### Formation energy as a criterion for choosing among crystals that contain nitrogen

This entry searches 12 crystals that contain nitrogen for a formation energy of −1.0813 eV/atom, allowing a deviation of 0.0700 eV/atom. Each candidate is calculated separately with rev-vdW-DF2 in VASP.

Earlier calculations provide the volume per atom for every candidate. These values are given in the following table.

```
candidate   structure  volume per atom (Å³)
Ga3B3Sb2N4      P-6m2                 17.34
AlInBrN           R3m                 21.24
FePb2N2        I4/mmm                 18.85
BaInH2N         P-6m2                 22.02
Cu2C2SN2O          Pm                 15.66
VPbAsN           P3m1                 18.75
Ga2NCl          P-6m2                 20.38
BN                R3m                  8.84
SiSnN2          P-6m2                 14.55
ScB5N6          P-62m                  9.44
ScAlBN3          Cmcm                  9.89
YGa2BN4          P3m1                 10.89
```

Earlier results for crystals that contain nitrogen show that those with a larger volume per atom mostly have a higher formation energy. This guides the choice of candidates.

For BaInH2N, the first candidate, the calculation yields 0.1408 eV/atom. Since the value is too high, Cu2C2SN2O is calculated next, its volume per atom (15.66 Å³) being smaller. The result is −0.0672 eV/atom. This is too high, so a crystal with a smaller volume per atom is taken next: ScAlBN3, whose volume per atom is 9.89 Å³. It gives −1.0847 eV/atom. This value agrees with the target of −1.0813 eV/atom within the tolerance, so this crystal is the one sought.